## Search over biaxial strain in the (0001) plane for a target mean nearest-neighbour distance of Mg2WB6 (P6/mmm)

The aim was to find the biaxial strain in the (0001) plane at which the mean nearest-neighbour distance of Mg2WB6 (P6/mmm) reached 1.9650 Å, within 0.0020 Å. Each run was a PET-OMat-S calculation in UPET. Runs were possible only at -1, 0, +1 and +2 %.

The first calculation was done at 0 % and gave 1.9801 Å.

The last value was too high. The next setting, -1 %, was taken from the side indicated by the fact that stretching a crystal usually moves its atoms apart, and the run gave 1.9659 Å.

Since this lay within the tolerance, the search was complete.